We search 12 films with (111) faces for one with a work function of 4.931 eV, within 0.050 eV. Each candidate is calculated separately with PBE in VASP. Earlier calculations give the mean nearest-neighbour distance of each candidate. They are listed below.

| candidate | crystal structure | film | mean nearest-neighbour distance (Å) |
|---|---|---|---|
| Sn(111) | fcc | 11.2 Å | 3.3311 |
| MgIn3(111) | Cu3Au type | 8.0 Å | 3.2283 |
| ZrIr3(111) | Cu3Au type | 9.2 Å | 2.7496 |
| Ti4Ni3W2(111) | – | 10 Å, W at the surface | 2.4526 |
| Co(111) | Fd-3m | 5.6 Å | 2.3507 |
| PdSe2(111) | Pa-3 | 3.6 Å | 2.3821 |
| Al2Pt3(111) | – | 12 Å, Al at the surface | 2.6496 |
| NiCu2(111) | fluorite | 15.9 Å | 2.3563 |
| In2Au7(111) | – | 9 Å, In at the surface | 2.8241 |
| Ir(111) | fcc | 4.5 Å | 2.6725 |
| In(111) | fcc | 8.3 Å | 3.3462 |
| NbRu3(111) | Cu3Au type | 4.5 Å | 2.5745 |

In films with (111) faces, a smaller work function mostly goes with a larger mean nearest-neighbour distance, according to earlier results. This guides the search.

1. For Ti4Ni3W2(111), the first candidate, the work function is 4.673 eV.
2. The value is below the target. We move to a smaller mean nearest-neighbour distance and try Co(111) (2.3507 Å), which gives 4.959 eV.

The result meets the target of 4.931 eV, so this is our crystal.